### Searching among crystals of four elements for a chosen maximum zone-centre phonon frequency without LO shift

Which of 12 crystals of four elements has a maximum zone-centre phonon frequency without LO shift of 269 cm⁻¹, within 20 cm⁻¹? We answer this by calculating candidates one by one with PBE in VASP.

Earlier calculations provide the volume per atom of each candidate, and we list these values here.

| candidate | structure | volume per atom (Å³) |
|---|---|---|
| WMoSi2Ge2 | P4mm | 14.5 |
| Mg2Cd2TeS3 | P3m1 | 26.8 |
| AlGaIn2As4 | Pmm2 | 26.5 |
| MgCd2HgSe4 | Pmm2 | 29.3 |
| Cd2Hg2Te3Se | Cm | 35.0 |
| InPb2BiO6 | Fm-3m | 15.1 |
| Li4H3IO3 | P2_1/m | 13.8 |
| Mg2ZnCdO4 | Pm | 13.4 |
| LiLaSn2O6 | Fm-3m | 13.4 |
| BaCaTi2O6 | Pmm2 | 13.2 |
| Cs2HfWCl6 | P-3m1 | 29.1 |
| ZrHfSi2O8 | I-4 | 10.0 |

The choice is guided by a trend seen in earlier results for crystals of four elements: a larger volume per atom mostly comes with a lower maximum zone-centre phonon frequency without LO shift.

We begin with Cd2Hg2Te3Se, which gives 152 cm⁻¹. Being below the target, this points to a smaller volume per atom, so we try MgCd2HgSe4 at 29.3 Å³. It yields 270 cm⁻¹. The result agrees with 269 cm⁻¹ within the tolerance, so this is the crystal that was sought.